Problem: which of 14 crystals of space group Cc has a band gap of 0.8 eV, within 0.1 eV? The band gap is calculated with LAK in VASP, one candidate at a time. The structures used here are those relaxed with PBEsol.

The candidates, with their known mean atomic mass:

```
candidate    mean atomic mass (u)
GaB2Sb3                     76.10
Zn4Te3S                     84.55
LiAgCO3                     29.14
Ga2Se3                      75.27
BaPCl                       67.92
Mg2In4SbAs                  88.07
Ge2SiN4                     32.77
Al2GaSb3                    81.49
LiAgSe3C                    60.62
GaIn2As3                    87.35
HfSi2N4                     41.53
Al2InN3                     35.13
GaIn2Sb3                   110.77
Sc2Al2GaSb5                 82.24
```

Earlier results for crystals of space group Cc show that those with a higher mean atomic mass mostly have a smaller band gap. This guides the choice of the next candidate.

The search begins with Mg2In4SbAs, which gives 0.0 eV. The value is below the target. The next candidate, BaPCl, has a lower mean atomic mass of 67.92 u and yields 1.2 eV. From the last two results, a straight line places the target near a mean atomic mass of 74.64 u. Nearest among those left: Ga2Se3 (75.27 u). Result: 1.9 eV. The result for Ga2Se3 moved away from the target, against the rule of thumb. The mean atomic mass is therefore not all that counts. The search continues. To lower the result, GaIn2As3 is taken next, with a higher mean atomic mass of 87.35 u. It gives 0.8 eV. The result is within the tolerance, so this is the crystal that was looked for.